# Which of the crystals of space group Imm2 has the wanted volume per atom

The question was which of these 12 crystals of space group Imm2 has a volume per atom of 28.4 Å³, give or take 0.6 Å³. I ran the candidates one by one with PBE in VASP.

For guidance I used the mean atomic mass, which is known for all of them:

```
candidate,mean atomic mass (u)
Si4Ge5Sn,59.42
Si2Ge3Sn,65.46
MgZnCdO3,41.68
ZrHfW2Mo2,138.22
Sc3AlInN5,34.67
Mg5TeSeS3,42.43
In3As2P,87.55
GaIn2P3,65.38
Al2GaAsP2,43.43
Zn6CdO7,44.05
Ga4InP5,54.86
AlGa4Sb5,91.47
```

Earlier results for crystals of space group Imm2 show that those with a higher mean atomic mass mostly have a larger volume per atom. I used that to pick the next candidate.

I started with Si2Ge3Sn, which gave 24.5 Å³.

The result was below the target. So I went to a higher mean atomic mass and chose In3As2P (87.55 u). That gave 28.5 Å³.

That matches 28.4 Å³ within the tolerance. This is the one. It took two runs.